Search over 11 crystals that contain rhodium for a density of states near the Fermi level of 0.90 states/eV per atom, within 0.02 states/eV per atom. Method: r2SCAN. Program: VASP. One candidate per run.

The table lists the mean atomic mass of all candidates, known beforehand.

| candidate | mean atomic mass (u) |
|---|---|
| PtRh (R-3m) | 149.00 |
| RhRu3 (Pmm2) | 101.53 |
| CaRhO3 (Cmcm) | 38.20 |
| YRh (CsCl type) | 95.91 |
| Al3NiPtRh (P4mm) | 72.94 |
| Al6Cu2Rh (P2/m) | 43.54 |
| RhIrO4 (Cmmm) | 59.85 |
| RhRu2 (C2/c) | 101.68 |
| PtRhMo6 (P4/mmm) | 109.21 |
| Ga3Rh (Cu3Au type) | 78.02 |
| PtRhSi (half-Heusler) | 108.69 |

Among crystals that contain rhodium, those with a higher mean atomic mass mostly have a higher density of states near the Fermi level. The search uses this.

RhRu2 is calculated first. It gives 0.85 states/eV per atom.

Below the target. A higher mean atomic mass is needed, so PtRhSi comes next, with 108.69 u. Its result is 0.32 states/eV per atom.

The result for PtRhSi moved away from the target, against the rule of thumb. So the mean atomic mass is not all that counts. The search goes on. A result that is too low calls for a higher mean atomic mass. The candidate PtRh has 149.00 u. It yields 1.62 states/eV per atom.

Too high. Next is a crystal with a lower mean atomic mass, PtRhMo6 at 109.21 u. Result: 0.90 states/eV per atom.

That matches 0.90 states/eV per atom. Search done after four runs.